Finding the biaxial strain in the (010) plane that gives Co2NiRuSi8 (C2/m) a chosen in-plane stress

The aim here is to find the biaxial strain in the (010) plane at which the in-plane stress of Co2NiRuSi8 (C2/m) reaches 0.575 GPa, to within 0.070 GPa. This was done with calculations using SevenNet-0 in SevenNet 0.13.0. Only a fixed set of settings was available for the calculations, namely -1, -0.5, +0.5 and +1 %, so the answer has to be one of these.

I started at -1 %, which gives -0.824 GPa. It is known that more stretching needs more tensile stress. As the result up to this point was too low, this pointed towards -0.5 %, which gave -0.375 GPa. A linear estimate from the last two runs puts the target at roughly +0.56 %, so the next run was at +0.5 %, the closest setting available. It gives 0.302 GPa. A linear estimate based on the last two runs gives about +0.90 %. The nearest available setting is +1 %, and there the result is 0.534 GPa. The result is within the tolerance of the target, so the search finished after four runs.

For reference, every run is summarised in the following table in the order it was performed.

```
strain (%)  in-plane stress (GPa)
-1                         -0.824
-0.5                       -0.375
0.5                         0.302
1                           0.534
```